Solution sheet: biaxial strain in the (0001) plane and the mean nearest-neighbour distance of GeSb4Te7 (P-3m1)

For GeSb4Te7 (P-3m1), the mean nearest-neighbour distance should be 3.0967 Å, within 0.0020 Å. Which biaxial strain in the (0001) plane gives this? rVV10 calculations in the unnamed code are used to find out. The choice of setting is limited to -1, 0, +1 and +2 %.

We begin at 0 % and get 3.0728 Å.

At this point the value is too low. The next setting follows from a known fact: stretching a crystal usually moves its atoms apart. So we take +1 %. This gives 3.0842 Å.

A straight line through the last two runs reaches the target at about +2.1 %. The nearest available setting is +2 %. It gives 3.0956 Å.

The result is close enough to 3.0967 Å. The search ends after three runs.